The question considered here is which of 9 crystals that contain antimony reaches an effective electron mass of 0.43 mₑ to within 0.02 mₑ. Calculations in CP2K 2026.2 with PBE address it, candidate by candidate. Previous calculations have established the band gap of each candidate. The table below presents these values.

| candidate | structure | band gap (eV) |
|---|---|---|
| Tl6BiSbO6 | Cm | 1.246 |
| Al4SbAs3 | Pmm2 | 0.896 |
| TaSbP4O10 | Pc | 1.618 |
| Al3Ga2Sb2As3 | Cm | 0.444 |
| Sr2SbCl | P3m1 | 1.283 |
| GeSnSb4S8 | Cm | 0.408 |
| SbF3 | Fm-3m | 3.239 |
| Sr2GaSbO6 | Fm-3m | 0.348 |
| Al5GaSb2As4 | Cm | 0.998 |

Among crystals that contain antimony, a larger band gap has generally been found to accompany a larger effective electron mass in earlier results. The selection of candidates is guided accordingly.

For Al3Ga2Sb2As3, the first crystal considered, the effective electron mass comes out as 0.05 mₑ. The result is below the target, which points to a crystal with a larger band gap. For Al5GaSb2As4, with a band gap of 0.998 eV, the value obtained is 0.08 mₑ. This value is too low, so a crystal with a larger band gap is considered next: TaSbP4O10, whose band gap is 1.618 eV. It gives 2.16 mₑ. A straight line through the last two results places the target at a band gap of about 1.102 eV. Of the remaining candidates, Tl6BiSbO6 comes nearest, with 1.246 eV, and it gives 0.51 mₑ. After four runs, the search ends without a match. The results so far, read together with the rule that guided the search, place the wanted crystal at a band gap between 0.998 eV and 1.246 eV. However, none of the remaining candidates falls within this interval. The closest result was that of Tl6BiSbO6, at 0.51 mₑ, against a target of 0.43 mₑ.